The question for MgGeN2 (P3m1) is at which thickness of a film with (11-20) faces its surface energy reaches 1.16 J/m², within 0.01 J/m². We answer it with PBEsol calculations in VASP. Keep in mind that the calculations can only be done at 6.4, 9.6, 12.8 and 16 Å.

We start at 16 Å and get 1.11 J/m². Run one was already at the end of the range, and the value was too low. That leaves one direction to go, so the next run used 9.6 Å. Result: 1.16 J/m². That is inside the tolerance, so the search stops here after two runs.